We want to find the biaxial strain in the (0001) plane at which MgZn2O3 (P-3m1) has an electronic permittivity of 4.487, give or take 0.010. To find it, we run PBEsol calculations in Quantum ESPRESSO. The available settings are limited to 0, +1.5, +3 and +4.5 %.

At +4.5 %, the first calculation yields 4.744. The first run already used a setting at one end of the range, and its result came out too high. That leaves only the settings on one side, so the next run uses +1.5 %, which gives 4.559. The last two runs, joined by a straight line, put the target at roughly +0.3 %. At 0 %, the closest setting to that, the result is 4.493. The result falls within the tolerance, so the search is finished after three runs.